# In search of the right strain along [1-100] under uniaxial stress: the transverse strain of W2Se3S (P3m1)

Calculations with SevenNet-l3i5+D3(BJ), performed in SevenNet, are used to locate the strain along [1-100] under uniaxial stress at which W2Se3S (P3m1) has a transverse strain of −0.273 %, within 0.030 %. Calculations are available only at the following settings: -1, -0.5, +0.5 and +1 %.

Starting at −0.5 % gives a value of 0.142 %.

It is well established that a crystal that is stretched in one direction usually shrinks across it. As the current result was too high, the setting +1 % was the sensible next choice, and it returned −0.281 %.

This meets the target within the tolerance, and two runs were needed in all.

An interpolation between the calculated points places the exact value of −0.273 % near +0.972 %.